Screening crystals of space group R-3m for a target effective electron mass

Task: among 10 crystals of space group R-3m, locate one whose effective electron mass lies within 0.070 mₑ of 0.381 mₑ. Each candidate gets its own r2SCAN calculation in the unnamed plane-wave code. We take structures that were relaxed beforehand with PBEsol, not with the method of these calculations. For each candidate, the minimum direct gap is already known from earlier calculations. The table collects these values.

```
candidate    minimum direct gap (eV)
ZnPb6Se7                       0.453
Zr2Hf2SnO10                    3.795
AlCuO2                         2.869
AlCuSe2                        2.126
ZnPb6S7                        0.580
Zr4SiO10                       3.004
ZnPb6Te7                       0.816
CuAgBr2                        0.723
Zr4HfO10                       4.297
Mg3Zn2O5                       3.121
```

For crystals of space group R-3m, earlier results link a larger minimum direct gap to a larger effective electron mass in most cases. That guides which candidate comes next. We begin the search at AlCuO2, which yields 0.713 mₑ. That is too high, so we move to a crystal with a smaller minimum direct gap: AlCuSe2, at 2.126 eV. It gives 0.354 mₑ. This crystal is the one the search looks for, so it stops here.